For NbWTe4 (Pmn2_1), the biaxial strain in the (100) plane is varied until the volume per atom comes to 25.3 Å³, within 0.1 Å³. The calculations use PBE+D3(BJ) in VASP. No settings other than -1.2, 0, +1.2 and +2.4 % can be run.

The search begins at +2.4 %, which gives 25.7 Å³. The result so far is too high, and stretching a crystal usually gives it more volume. This points to 0 %. Result: 24.8 Å³. A linear estimate from the last two runs puts the target near +1.3 %. The next run is at +1.2 %, the closest setting available, and gives 25.3 Å³. This is within the tolerance, and the search ends after three runs.